Sc2Sn2O7 (Fd-3m): finding the pressure that gives a chosen lattice parameter a

For Sc2Sn2O7 (Fd-3m), the lattice parameter a depends on the pressure. Runs with PBEsol in GPAW are used to find where it equals 9.892 Å, within 0.009 Å. The settings open to calculation are 0, 3, 6 and 12 GPa.

We begin at 3 GPa. The result is 10.031 Å.

The value so far is too high. It is known that pressure usually shortens the lattice parameters. The next setting is therefore 12 GPa, on the side this points to. It gives 9.893 Å. This lies within the tolerance. The search ends here.